Finding the strain along [0001] under uniaxial stress at which GaN (wurtzite) reaches a target mean nearest-neighbour distance

I looked for the strain along [0001] under uniaxial stress that brings the mean nearest-neighbour distance of GaN (wurtzite) to 1.9517 Å, within 0.0009 Å, using PBE+rVV10L in VASP and trying one setting after another. The settings open to us are -3, -2, -1 and 0 %, and no other values can be run.

The first setting was 0 %, with a result of 1.9614 Å. Since the value was too high and stretching a crystal usually moves its atoms apart, the sensible next step was −1 %. It gave 1.9593 Å. Going on in the same direction, to −2 %, seemed the natural next step, since the last one had not gone far enough. The result there was 1.9513 Å. Since this lies within the tolerance, the search was complete after three runs.